### A screen of crystals that contain zinc by volume per atom

Which of 11 crystals that contain zinc has a volume per atom of 12.0 Å³, within 0.5 Å³? The volume per atom is calculated for one candidate at a time. The calculations use optB88-vdW in CP2K. The table below shows the known mean atomic mass of each candidate.

| candidate | mean atomic mass (u) |
|---|---|
| Zn2Ga2C3 (R3m) | 44 |
| ZnIn4SnN6 (Cm) | 61 |
| ZnGeN2 (R3m) | 42 |
| Zn4SeS3 (Cm) | 55 |
| ZnPt (P4/mmm) | 130 |
| ZnGeSbP (I2_12_12_1) | 73 |
| Zn2Cd2TeS3 (R3m) | 72 |
| KZnBi (P4/nmm) | 104 |
| Ti4ZnPbN2 (P-6m2) | 62 |
| ZnGeSn2O4 (P4mm) | 55 |
| ZnNi (CsCl type) | 62 |

Earlier results for crystals that contain zinc show a trend. Those with a higher mean atomic mass mostly have a larger volume per atom. This guides the choice.

First comes Zn2Ga2C3. Its result is 12.8 Å³. That is too high. So the next crystal should have a lower mean atomic mass. The choice is ZnGeN2, with a mean atomic mass of 42 u. It gives 12.1 Å³. This crystal meets the target of 12.0 Å³. The search is complete.